For HgSe (zinc blende), the shear strain ε_xy giving an energy above the undeformed crystal of 3.3 meV/atom within 0.2 meV/atom is sought by calculation (PBE, the unnamed code). Available settings for the runs: +0.29, +0.57, +0.86, +1.14, +1.43, +1.71 and +2 %. No other values can be run.

Starting at +1.71 %, the result is 2.4 meV/atom. The value is too low. The energy rises as the crystal is deformed further, so the search moves to +2 %, which gives 3.3 meV/atom. That meets the target 3.3 meV/atom within tolerance. Search stopped after two runs.